We need the biaxial strain in the (001) plane that brings the volume per atom of Al4AsP3 (Cm) to 22.42 Å³, within 0.05 Å³. Runs are made with PBE in Quantum ESPRESSO 7.5. The run grid is fixed at 0, +1.2, +2.4 and +3.6 %. Points between these settings cannot be run.

We begin at 0 % and get 21.50 Å³. Current result: too low. From physics, stretching a crystal usually gives it more volume. So the search moves to +2.4 %. Result: 22.12 Å³. A linear estimate puts the target near +3.6 %. The run at +3.6 %, the nearest available, gives 22.43 Å³. The target was 22.42 Å³. This result is within the tolerance, so the search stops.